This search looks for a crystal with a formation energy of −2.226 eV/atom, within 0.100 eV/atom, among 14 crystals of space group I-42m. Each candidate is calculated separately with PBEsol as implemented in Quantum ESPRESSO 7.5.

Earlier calculations give the following values of volume per atom for the candidates.

```
candidate    volume per atom (Å³)
BeCdSn2As4                  24.64
La4FeCo3Si4                 19.05
Ag2HgSiTe4                  30.80
Cu2HgSiSe4                  22.04
NaLaSn2O6                   12.87
Al3InP4                     21.50
LiLaTi2O6                   11.14
Cu2HgI4                     31.60
Au2HgSiTe4                  30.49
NbV8MoSi6                   13.21
ZrHfNb2O8                   10.62
NaScRu2O6                   10.87
AlGaIn2Sb4                  31.62
KLaTi2O6                    11.71
```

Earlier results for crystals of space group I-42m show that those with a larger volume per atom mostly have a higher formation energy. This guides the choice of candidates.

Starting with Al3InP4, the calculated formation energy is −0.485 eV/atom. As the result lies above the target, ZrHfNb2O8 is chosen next for its smaller volume per atom of 10.62 Å³. It yields −2.984 eV/atom. A linear estimate from the last two results puts the target near a volume per atom of 13.92 Å³. The nearest remaining candidate is NbV8MoSi6 (13.21 Å³), which yields −0.579 eV/atom. A straight line through the last two results places the target at a volume per atom of about 11.44 Å³. Of the remaining candidates, KLaTi2O6 comes closest, at 11.71 Å³, and gives −3.130 eV/atom. The last two results, taken on a straight line, reach the target at a volume per atom of approximately 12.24 Å³. The candidate closest to this value is NaLaSn2O6 (12.87 Å³), for which the result is −2.171 eV/atom. The value is within the tolerance of the target, so this is the crystal that was looked for, and five runs were needed.